At which thickness of a hydrogen-capped film with (11-20) faces does the electron affinity of SiGe (P-6m2) come to 3.236 eV, within 0.020 eV? This question is addressed by r2SCAN calculations performed with GPAW 26.7.0. Runs are available exclusively at 5.9, 7.8, 9.8 and 11.7 Å, and no intermediate settings were examined.

The first calculation, at 7.8 Å, gives 3.144 eV.

The value is too low. Since one run alone does not show which way to proceed, a further run is made at 9.8 Å, which yields 3.228 eV.

This value meets the target within the tolerance, and no further calculations are required.